At which biaxial strain in the (001) plane does the volume per atom of Hf2TiGeO8 (Cm) reach 13.09 Å³, within 0.01 Å³? Calculations with r2SCAN in VASP 6.6.1 answer this. The possible settings are -0.5, 0, +0.5 and +1 %, and no others.

Starting at 0 %, we obtain 12.93 Å³.
So far the result is too low, and stretching a crystal usually gives it more volume. The search therefore moves to +0.5 %, with 13.02 Å³.
From a straight line through the last two runs, the estimate is +0.89 %. The run at +1 %, nearest to it, gives 13.10 Å³.
The result is within tolerance, which ends the search after three runs.